Search over number of layers for PbSe (Cmcm). Target minimum direct gap: 2.214 eV within 0.030 eV. Each run is a PBE0@PBE calculation in GPAW. Structures come from an earlier relaxation with rev-vdW-DF2. The available settings are 1, 2, 3 and 4 layers. No others can be run.

First setting 4 layers. The value comes out as 1.969 eV. An extreme setting was used for the first run. The value it gave was too low. The search can only move one way from there. 2 layers came next. It gave 2.212 eV. The value is within the tolerance. The target was 2.214 eV. Runs made: two runs.